Setting the band gap of Ga4SeS3 (P3m1) by variation of biaxial strain in the (0001) plane

The question addressed was at what biaxial strain in the (0001) plane the band gap of Ga4SeS3 (P3m1) would be 2.85 eV, with a tolerance of 0.01 eV. It was answered by a series of PBE0@PBE calculations in GPAW 26.7.0. The atomic positions and cell shapes were taken from an earlier relaxation with PBE+D3(BJ). Only the settings -2.4, -1.6, -0.8 and 0 % were accessible to the calculations.

At 0 %, the initial calculation yielded 2.79 eV.

Since the first run already lay at an end of the range and fell below the target, the remaining choices lay on a single side. The search moved to −0.8 %, where the result was 2.85 eV.

The value was within the tolerance, so the search concluded after two runs.